Task: find the biaxial strain in the (001) plane at which the density of CsSn2Cl5 (I4/mcm) reaches 3.494 g/cm³, within 0.006 g/cm³. Each run calculates the density with PBE in VASP 6.6.1. Only the settings -1, 0, +1 and +2 % are available for runs.

A first run at 0 % yields 3.451 g/cm³. The current value is too low. Since stretching a crystal usually lowers its density, the next run uses -1 %, which gives 3.494 g/cm³. The run at -1 % gives 3.494 g/cm³, which meets the target of 3.494 g/cm³. The search took two runs.